The target was a volume per atom of 22.208 Å³, within 0.020 Å³, for SiGe3 (P-4m2), to be reached by choosing the strain along [001] under uniaxial stress. The calculations were done with PBEsol in GPAW 26.7.0. No runs were possible at settings other than -1, 0, +1 and +2 %.

A first run was made at 0 %, giving 22.172 Å³. At this point the result was too low. It is known that stretching a crystal usually gives it more volume, so the search moved to +1 %. This gave 22.271 Å³. No setting met the target. The target of 22.208 Å³ lay between the results for the neighbouring settings 0 % and +1 %, but neither result was within the tolerance. The closest was 0 %, with 22.172 Å³. A straight line between the two results reaches the target at about +0.4 %.